We search 15 crystals that contain titanium for a volume per atom of 18.1 Å³, within 0.3 Å³, calculating one candidate after another with MACE-MPA-0 in MACE. This table gives the known mean atomic mass for every candidate.

| candidate | mean atomic mass (u) |
|---|---|
| ZrHfTi2Si2Ge2 (Pm) | 70.9 |
| TiCo (WC type) | 53.4 |
| ZrTi2N3 (C2/m) | 38.2 |
| TiNb2Co8Mo (P-4m2) | 66.8 |
| Ti8Si5Ge3 (Cm) | 46.3 |
| BaTiPbO4 (I4mm) | 65.2 |
| Ba3Ti2PbO9 (Cmmm) | 57.3 |
| MgTiCu2O4 (C2/m) | 32.9 |
| TiCoGe (P-62m) | 59.8 |
| TiCoBi (half-Heusler) | 105.3 |
| Ti3V2MoN6 (Pmm2) | 35.5 |
| TiNbGe (P-62m) | 71.1 |
| HfTiNbGeO8 (P222) | 43.3 |
| TiTaAl3Co3 (Pmm2) | 60.8 |
| TiMo (P4/mmm) | 71.9 |

Among crystals that contain titanium, a higher mean atomic mass has mostly gone with a larger volume per atom in earlier results. That guides which candidate we try.

The first calculation, for TiMo, gives a volume per atom of 16.0 Å³. The result falls short, so we pick TiCoBi, whose mean atomic mass is higher at 105.3 u. We get 18.2 Å³. That matches the target 18.1 Å³ within the tolerance, so this is the crystal we wanted.